**Search over share of Ga replaced by Sc for the lattice parameter b of AlGa3In2N6 (Cm)**

Question: at which share of Ga replaced by Sc does the lattice parameter b of AlGa3In2N6 (Cm) reach 3.322 Å, within 0.009 Å? The answer is obtained from PBE calculations in CP2K. Calculations are available only at 0, 33.3, 66.7 and 100 %.

An initial calculation at 66.7 % gives 3.431 Å. Above target, direction unknown. A second run at 100 % gives 3.497 Å. The straight line through the previous two results meets the target at roughly 12 %, so the next run is at 0 %, the closest setting available. It gives 3.317 Å. This meets the target within the tolerance. No further runs were made.